**Matching a target density within crystals that contain copper**

Which of 10 crystals that contain copper has a density of 8.538 g/cm³, within 0.400 g/cm³? Runs with PET-OMAD-S in UPET 0.3.1 test one candidate at a time.

The candidates, with their known mean atomic mass:

| candidate | mean atomic mass (u) |
|---|---|
| InTlCu2Se4 (I-4) | 95.3 |
| Al4CuPt (I422) | 61.1 |
| Cu8SbAs3 (Amm2) | 71.2 |
| In7Cu2Ag2Au (P2) | 112.0 |
| Cu2AuCl3 (P-3m1) | 71.7 |
| CuIr (WC type) | 127.9 |
| CuIr (CsCl type) | 127.9 |
| Cu3Ag3SnSb (Pmm2) | 94.3 |
| AlCuAg2 (P4/mmm) | 76.6 |
| Li2CuAs (P6_3/mmc) | 38.1 |

Earlier data on crystals that contain copper: mean atomic mass and density mostly rise together. So a higher mean atomic mass points to a higher density. This guides the selection.

The search starts with CuIr (CsCl type). Result: 16.771 g/cm³.

The result is too high. Next is a crystal with a lower mean atomic mass: Cu8SbAs3, with 71.2 u. It gives 8.295 g/cm³.

This crystal meets the target. The search is complete.